This section searches 10 crystals that contain tellurium for one whose mean nearest-neighbour distance is 2.5228 Å, within 0.0300 Å. Each candidate is calculated separately with PBEsol in the unnamed code.

For each candidate, the mean atomic mass is known in advance. The values are:

| candidate | structure | mean atomic mass (u) |
|---|---|---|
| SnTeO4 | Pnma | 51.72 |
| CdHgTeSe | R3m | 129.89 |
| Bi4TeSO4 | Cmmm | 105.96 |
| BaLiLaTeO6 | F-43m | 50.68 |
| RuTe2 | Pa-3 | 118.76 |
| Li2Al2TeSe3 | C2 | 54.04 |
| GeTe | rock salt | 100.11 |
| ZnBe2CdTeSe3 | Cm | 70.04 |
| SnPbTeSe | P4/mmm | 133.12 |
| Ga2CuAgTe2S2 | C2 | 78.77 |

In selecting candidates, use was made of the observation that crystals that contain tellurium with a higher mean atomic mass mostly have a larger mean nearest-neighbour distance, according to earlier results.

For the first candidate, SnTeO4, the mean nearest-neighbour distance comes out as 1.8962 Å. Since the result is too low, Bi4TeSO4 is chosen next for its higher mean atomic mass of 105.96 u. Its calculated value is 2.5152 Å. Its value lies within the tolerance, and it is thus the crystal sought.